**Y4Zr3HfO14 (R-3m): finding the biaxial strain in the (0001) plane that gives the wanted mean nearest-neighbour distance**

This entry records a search over biaxial strain in the (0001) plane for Y4Zr3HfO14 (R-3m). The target is a mean nearest-neighbour distance of 2.1046 Å, within 0.0020 Å, and each run is a PBEsol calculation in Quantum ESPRESSO. The available runs cover -3, -1.5, 0, +1.5 and +3 % and nothing in between.

The first run, at 0 %, gives 2.1200 Å. At this point the value was too high, and it is known that stretching a crystal usually moves its atoms apart. Following that, I tried −3 %, which gave 2.0914 Å. From a straight line through the last two runs I expect the target near −1.6 %, so I go to −1.5 %, the closest available. The result is 2.1056 Å. This lies close enough to the target of 2.1046 Å, and I stopped after three runs.